### Search over biaxial strain in the (001) plane for a target net spin moment per atom of Fe7Ni (Cmmm)

The question addressed is at which biaxial strain in the (001) plane the net spin moment per atom of Fe7Ni (Cmmm) reaches 2.063 μB, within 0.007 μB. This is answered by PBEsol calculations in VASP 6.6.1. Runs are possible at 0, +1.2, +2.4 and +3.6 % and at no other settings.

A first run was made at 0 %, giving 1.986 μB. The first run was made at an end of the available range, and the value obtained was too low. Only settings on one side therefore remain, and +1.2 % is used next. A value of 2.013 μB is obtained.

Drawing a straight line through the last two results gives about +3.4 % for the target. At +3.6 %, the nearest setting available, 2.075 μB was found. Since the target falls between the values at +1.2 % and +3.6 %, a run at +2.4 %, between the two, was made and gave 2.042 μB. The search is concluded without a suitable setting being found. The target, 2.063 μB, falls between the results for +2.4 % and +3.6 %, but both lie outside the tolerance. The best result is 2.075 μB, obtained with +3.6 %, and the target would be reached at about +3.2 % by linear interpolation.